**Search over pressure for the Fermi velocity of TiFe (CsCl type)**

At which pressure does the Fermi velocity of TiFe (CsCl type) reach 4.257 ×10⁵ m/s, within 0.010 ×10⁵ m/s? Calculations with PBE in GPAW answer this. The data set covers 0, 2, 4 and 8 GPa and no other settings.

First run: at 0 GPa, 4.114 ×10⁵ m/s. At the end setting of the first run, the value was too low. So the search can only move one way. 2 GPa comes next, with a result of 4.186 ×10⁵ m/s.

A straight line through the last two runs reaches the target at about 4.0 GPa. The nearest available setting is 4 GPa. It gives 4.256 ×10⁵ m/s. This is within the tolerance. The search ends here.